Aim of this experiment: find, among 9 crystals that contain selenium, one with a minimum direct gap of 0.9 eV (tolerance 0.1 eV). Method: r2SCAN0 in VASP 6.6.1, one candidate after the other. Previous calculations provide the mean nearest-neighbour distance of all candidates, and we summarise them in the table that follows.

```
candidate        structure  mean nearest-neighbour distance (Å)
InCuSe2              I-42d                                2.478
ZnCu2GeSe2S2          Fmm2                                2.300
GaAgSe2              P-4m2                                2.475
Au2HgSiSe4           I-42m                                2.412
ScRhSe        half-Heusler                                2.604
Li2HgSiSe4           I-42m                                2.378
ZnAg2GeSe2S2          Fmm2                                2.356
Cu2Se                Pn-3m                                2.252
Cu2HgSiSe4           I-42m                                2.364
```

Among crystals that contain selenium, a larger mean nearest-neighbour distance mostly goes with a smaller minimum direct gap, as earlier results show. We use this to choose which candidate to calculate.

The first calculation, for Cu2HgSiSe4, gives 1.9 eV.

The value exceeds the target. A candidate with a larger mean nearest-neighbour distance is GaAgSe2 (2.475 Å), and its result is 1.9 eV.

Too high. The next candidate should have a larger mean nearest-neighbour distance, so we take ScRhSe, whose mean nearest-neighbour distance is 2.604 Å. Result: 0.9 eV.

This value matches the target of 0.9 eV, so the crystal is the one sought, and we stop here.